Screening crystals of space group Imma for a target minimum direct gap

Which of 9 crystals of space group Imma has a minimum direct gap of 2.21 eV within 0.08 eV is determined by r2SCAN calculations in VASP, one candidate at a time.

The volume per atom of each candidate is known from earlier calculations:

```
candidate	volume per atom (Å³)
ScAlO3	9.490
AlBiO3	10.775
LaAlO3	10.878
TiSnS4	21.911
YAlO3	10.107
LiPTeO6	11.435
LaZrNO2	14.137
BaZrTi2O7	12.381
Ba2Ta2O7	14.856
```

Among crystals of space group Imma, a larger volume per atom has mostly gone with a smaller minimum direct gap in earlier results. The search uses this as a guide. TiSnS4 comes first and gives 0.31 eV. Too low, so we move to a smaller volume per atom: LaZrNO2, with 14.137 Å³, gives 2.29 eV. This lies within tolerance, so this crystal is the one sought.